## Picking one of the crystals of three elements by its band gap

We have 11 crystals of three elements to choose from. We want one with a band gap of 2.129 eV, give or take 0.200 eV. Each candidate is calculated in turn with HSE06 in VASP 6.6.1. The crystal structures were relaxed beforehand with a different method, PBE. Here is the mean atomic mass of each candidate. These values are already known.

<table>
<tr><th>candidate</th><th>structure</th><th>mean atomic mass (u)</th></tr>
<tr><td>ScBN2</td><td>Pna2_1</td><td>21</td></tr>
<tr><td>VInO4</td><td>Cmmm</td><td>38</td></tr>
<tr><td>Mg2SeS</td><td>Ima2</td><td>40</td></tr>
<tr><td>CsAlH4</td><td>I-4m2</td><td>27</td></tr>
<tr><td>Zr3TiO8</td><td>P-43m</td><td>37</td></tr>
<tr><td>Si3SnO8</td><td>C2/m</td><td>28</td></tr>
<tr><td>ZrSi2O6</td><td>C222</td><td>27</td></tr>
<tr><td>ZnSnSb2</td><td>I-42d</td><td>107</td></tr>
<tr><td>HfAg4S4</td><td>I-42m</td><td>82</td></tr>
<tr><td>KMgF3</td><td>cubic perovskite</td><td>24</td></tr>
<tr><td>LiCrO2</td><td>C2/m</td><td>23</td></tr>
</table>

Earlier results for crystals of three elements show that those with a higher mean atomic mass mostly have a smaller band gap. We use this to guide the choice.

First candidate: ZnSnSb2. Its band gap is 0.312 eV. The result is too low. We move to a lower mean atomic mass and take HfAg4S4 (82 u). It gives 2.163 eV. The search is over after two runs: this crystal is the one we were looking for.